**Determination of the thickness of a film with (100) faces at which TiO2 (rutile) attains a given ionisation energy**

The question to be answered is at which thickness of a film with (100) faces the ionisation energy of TiO2 (rutile) reaches 7.62 eV, within 0.02 eV. It is answered by calculations with PBE in VASP. Only a limited set of settings is available for the calculations, namely 4.6, 7, 9.3 and 11.6 Å.

The search is begun at 9.3 Å, where 7.67 eV is found. As the result lies too high and one run gives no direction, a second calculation is carried out at 7 Å. It yields 7.75 eV. As the last step led away from the target, the next run is placed on the other side, at 11.6 Å, giving 7.61 eV. The required value, 7.62 eV, is reproduced within the tolerance, and the search is concluded.